**Finding the biaxial strain in the (0001) plane that gives LaAgSO (P3m1) a prescribed in-plane stress**

The in-plane stress of LaAgSO (P3m1) is to be brought to -2.5 GPa, with a tolerance of 0.4 GPa, by varying the biaxial strain in the (0001) plane. All values are obtained from PET-OMat-S calculations in UPET. Only a limited set of settings is available for the calculations, namely -1.6, -0.8, +0.8 and +1.6 %.

The first run, at +0.8 %, gives 1.7 GPa.

It is known that more stretching needs more tensile stress. With the current value too high, the setting is therefore moved to -0.8 %, and -1.5 GPa is obtained.

A straight-line estimate from the last two runs gives approximately -1.30 %. The nearest possible setting, -1.6 %, is taken, and a value of -3.3 GPa results.

No setting meets the tolerance. The neighbouring settings -1.6 % and -0.8 % give results on either side of -2.5 GPa, and the nearer of them, from -1.6 %, is -3.3 GPa. Linear interpolation between the two places the target at about -1.24 %.